We search 16 crystals of three elements for a volume per atom of 21.047 Å³, within 0.900 Å³, calculating one candidate at a time with MACE-MPA-0+D3(BJ) in MACE.

Here is the mean atomic mass for all the candidates, known before we begin:

```
candidate  structure  mean atomic mass (u)
SrCa2Te3       P-3m1                    92
Zn2SO4          P2/c                    32
GeSnO4        I4_1md                    43
Cs2TeI6        Fm-3m                   128
Hf3TiO8         C222                    59
Zr2GeO6         C222                    39
ZnBi2O6       Pmn2_1                    64
Hf2TiS6         C2/m                    66
Ga3SbAs2          Cc                    80
MgGeN2        Pna2_1                    31
Al6SbAs5        P3m1                    55
Hf2SnO6        P-3m1                    64
Ce3ZrO8       P4/mmm                    53
AlInAs2        P-4m2                    73
ZrTiO4      I4_1/amd                    34
AlGa4Sb5       I-4m2                    91
```

We lean on a trend from earlier results. In crystals of three elements, the ones with a higher mean atomic mass mostly show a larger volume per atom, and that tells us where to look.

First up is Ga3SbAs2. It comes out at 24.710 Å³.

Since we're above the target, we try AlInAs2, with its lower mean atomic mass of 73 u. It gives 25.511 Å³.

The rule of thumb fails for AlInAs2, whose result moves away from the target. We note that mean atomic mass isn't all that counts and keep going. Since we're above the target, we try Hf3TiO8, with its lower mean atomic mass of 59 u. It gives 13.424 Å³.

A straight line through the last two results aims at a mean atomic mass near 68 u. So we run Hf2TiS6, whose mean atomic mass of 66 u is the closest left, and get 20.651 Å³.

So this is the crystal we are looking for, and we stop after four runs.